Among 13 crystals of 5 elements, one with a formation energy of -1.0340 eV/atom, within 0.0300 eV/atom, was sought by calculating candidates in sequence with GPAW and PBE+D3(BJ).

The search draws on the known mean atomic mass of each candidate, given in this table.

| candidate | mean atomic mass (u) |
|---|---|
| Ga3In9Te5Se6S (P31m) | 99.43 |
| Re2W2Te3SeS4 (Pm) | 110.84 |
| NbW3Te4Se3S (Pm) | 118.65 |
| TiVWMoS8 (Pmm2) | 52.92 |
| Sc2BiSbTe2Se4 (Cm) | 99.17 |
| ZrTaNbPtS8 (P2/m) | 68.05 |
| Nb2W2TeSeS6 (Pm) | 79.37 |
| Hf2TiSnSe4S4 (Cm) | 80.64 |
| BiSb4As3Te6Se6 (Pm) | 108.01 |
| Ga6In6TeSe9S2 (P31m) | 83.74 |
| KYTaInO6 (P4mm) | 51.98 |
| Bi2Sb2Te2Se3S (Pm) | 118.57 |
| Re2Mo2TeSe5S2 (P3m1) | 95.91 |

The choice was guided by earlier results for crystals of 5 elements, in which a higher mean atomic mass mostly came with a higher formation energy.

A first calculation for Ga3In9Te5Se6S gave -0.3810 eV/atom.

With the result too high, a lower mean atomic mass was called for, and Nb2W2TeSeS6 (79.37 u) came next, giving -0.9186 eV/atom.

As the result was above the target, the next candidate needed a lower mean atomic mass. ZrTaNbPtS8, with 68.05 u, gave -1.0293 eV/atom.

This crystal is the one that was sought, and the search ended after three runs.